## The volume per atom of HgPt2Te3 (P-3m1) versus the biaxial strain in the (0001) plane, and where it meets the target

At what biaxial strain in the (0001) plane does HgPt2Te3 (P-3m1) get a volume per atom of 25.788 Å³, within 0.020 Å³? Calculations with MACE-MPA-0 in MACE answer that. Keep in mind that calculations could only be done for -3, -2, -1 and 0 %.

I began at -1 % and got 26.043 Å³. So far the result is too high, and stretching a crystal usually gives it more volume. That points to -2 %, and running it gave 25.892 Å³. Based on a straight line through the previous two runs, about -2.7 % should do it. Running at -3 %, the nearest option, gives 25.783 Å³. With that, the target is met within tolerance and no further runs are needed.

Below is each run mentioned above, listed in the order it was made.

| strain (%) | volume per atom (Å³) |
|---|---|
| -1 | 26.043 |
| -2 | 25.892 |
| -3 | 25.783 |